**Search among crystals of 5 elements for a target band gap**

To find which of 10 crystals of 5 elements reaches a band gap of 1.41 eV within 0.09 eV, we ran TPSS calculations in VASP, one candidate at a time. All calculations started from structures that had been relaxed with PBEsol. We used the known mean atomic mass of the candidates, listed here.

\begin{tabular}{lr}
\hline
candidate & mean atomic mass (u) \\
\hline
Sn2Pb2TeSeS2 (Pm) & 115.3 \\
Al2InBSb2P2 (Pmm2) & 60.6 \\
YSc3AlInN6 (Cm) & 37.5 \\
MgHgGeSnO6 (R3) & 51.2 \\
CsRbAl2BrCl5 (Imm2) & 52.9 \\
Ca2Si2As2PBr3 (Cm) & 55.7 \\
MnAl5Co2CuPt (Pm) & 56.6 \\
MgZnGeSnO6 (R3) & 37.7 \\
MgCdGeSnO6 (R3) & 42.4 \\
Mg5ZnHg2Te4S4 (P1) & 76.7 \\
\hline
\end{tabular}

The choice followed earlier results for crystals of 5 elements, in which a higher mean atomic mass was mostly accompanied by a smaller band gap. The search began with MgZnGeSnO6. Its band gap was 2.51 eV. Since the result was too high, we chose Al2InBSb2P2, with a higher mean atomic mass (60.6 u). Its result was 0.00 eV. A linear estimate gave about 47.7 u for the mean atomic mass. The closest candidate left was MgHgGeSnO6, with 51.2 u, and it came out at 1.38 eV. That matched the target of 1.41 eV, and no further crystals were checked.